We searched for the strain along [100] under uniaxial stress that gave Ti3VO8 (C222) a mean nearest-neighbour distance of 1.912 Å, within 0.001 Å. The calculations used PBEsol in GPAW. The available settings were -3, -2, -1 and 0 %. No others could be used.

A first run at 0 % came out at 1.919 Å. The current value was too high. The next step followed from the fact that stretching a crystal usually moves its atoms apart. We chose -2 %. It gave 1.912 Å. That met the tolerance. The search was over after two runs.